Which of 11 crystals that contain zinc reaches a band gap of 3.39 eV, within 0.10 eV? To answer this, the band gap is computed with HSE03 in VASP for one candidate at a time. These calculations start from structures relaxed in a preceding step with r2SCAN. Each candidate's mean atomic mass is already known and serves as a guide. The values are listed below.

| candidate | mean atomic mass (u) |
|---|---|
| ZnAgP (half-Heusler) | 68.07 |
| ZnHg3Se2S2 (Cm) | 111.15 |
| ScZn4AlO7 (P6_3/mmc) | 34.27 |
| Zn4AlInO7 (P6_3/mmc) | 39.64 |
| Zn4TeSe2S (Cm) | 72.39 |
| ZnCdSe2 (Pmn2_1) | 83.93 |
| ZnTe (rock salt) | 96.49 |
| Mg2ZnCdS2O2 (Pm) | 40.31 |
| ZnSnN2 (Pmc2_1) | 53.03 |
| ZnSe (rock salt) | 72.18 |
| ZnSO4 (F-43m) | 26.91 |

Among crystals that contain zinc, earlier results show that those with a higher mean atomic mass mostly have a smaller band gap. This guides the choice of the next candidate.

Beginning with Zn4AlInO7, the workflow obtains a band gap of 2.74 eV.

This is too low, so the next candidate should have a lower mean atomic mass. The choice is ZnSO4, whose mean atomic mass is 26.91 u, and it gives 6.21 eV.

Following a straight line through the previous two results, the target should lie at a mean atomic mass near 37.26 u. Of the crystals not yet calculated, ScZn4AlO7 (34.27 u) is closest, giving 3.40 eV.

This crystal satisfies the target within the tolerance, which ends the search after three runs.